This section searches 10 crystals that contain chromium for a density of 8.84 g/cm³ within 0.10 g/cm³. Each candidate is calculated in turn with PET-OMat-S in UPET.

The table below lists the known mean atomic mass of every candidate.

| candidate | structure | mean atomic mass (u) |
|---|---|---|
| CrW2O9 | P4/mmm | 47 |
| CrNi4 | I4/m | 57 |
| ZrHf2Cr2N5 | I4/mmm | 62 |
| MnCrP8 | C2 | 35 |
| LaCrO3 | cubic perovskite | 48 |
| CrMoSi2 | P2_1 | 51 |
| Cr3Al2WC2 | P3m1 | 52 |
| HfCr2AlN4 | P2/m | 46 |
| MnCrNi2As2 | Pmm2 | 62 |
| LaNdCrGa6 | F-43m | 84 |

The choice follows a trend from earlier results for crystals that contain chromium: where the mean atomic mass is higher, the density is mostly higher as well.

We calculate ZrHf2Cr2N5 first and obtain 9.47 g/cm³. The value exceeds the target, so we move to CrNi4, whose mean atomic mass of 57 u is lower. It gives 8.83 g/cm³. The value lies within the tolerance, so this is the crystal in question and no further candidates need checking.